Question: at which biaxial strain in the (11-20) plane does the density of GaInAsP (P3m1) reach 4.905 g/cm³, within 0.005 g/cm³? Calculations with PET-OMat-S+D3(BJ) in UPET answer it. Runs are possible only at -0.5, 0, +0.5 and +1 %.

A first run at 0 % yields 4.971 g/cm³.

The current result is too high. This points to +1 %, because stretching a crystal usually lowers its density, and the run at +1 % gives 4.906 g/cm³.

That is close enough to the target of 4.905 g/cm³, and the search stops after two runs.